We look for the share of Ti replaced by Mo that brings the formation energy of Ti3Co2Si3 (Cmcm) to -0.396 eV/atom, with a tolerance of 0.020 eV/atom. The calculations use PBE as implemented in VASP 6.6.1. We can run calculations at 0, 33.3, 66.7, 83.3 and 100 %, and at no other settings.

We start at 83.3 %, which gives -0.479 eV/atom.

Since the result is too low and the direction is not yet known, a second run at 33.3 % is needed. It yields -0.699 eV/atom.

The last step went the wrong way, so the next run is at 100 %, on the other side. It gives -0.388 eV/atom.

That is within the tolerance, so the search stops here.